### A wanted Young's modulus among crystals that contain nitrogen

One candidate at a time, PET-OMat-S calculations in UPET 0.3.1 give the Young's modulus of 14 crystals that contain nitrogen until one reaches 204.2 GPa, within 20.0 GPa.

For each candidate, earlier calculations have already given the volume per atom:

| candidate | volume per atom (Å³) |
|---|---|
| Hf2Nb3C2N3 (C2/m) | 11.587 |
| AlIn2PN2 (Pm) | 16.923 |
| HfMoN (Pm) | 13.651 |
| Cu4SnN4 (P-43m) | 12.146 |
| TiTaNb2N4 (P4mm) | 10.677 |
| Nb4CrCN4 (R3m) | 10.711 |
| Ga3InN4 (P3m1) | 12.806 |
| TaV2N3 (P-6m2) | 9.450 |
| GaGeN2 (P6_3/mmc) | 12.322 |
| VMo3N4 (P-3m1) | 9.763 |
| YSc3AlInN6 (Cm) | 11.936 |
| YMgGaSnN4 (Pm) | 14.626 |
| Al4P3N (P-43m) | 17.737 |
| TaRuCN (P3m1) | 10.753 |

The choice rests on earlier results for crystals that contain nitrogen. There, the Young's modulus is mostly lower where the volume per atom is larger.

First up: YSc3AlInN6. Result: 259.8 GPa.

Above target, so Ga3InN4 is chosen for its larger volume per atom of 12.806 Å³. It yields 216.4 GPa.

This is the crystal that was looked for.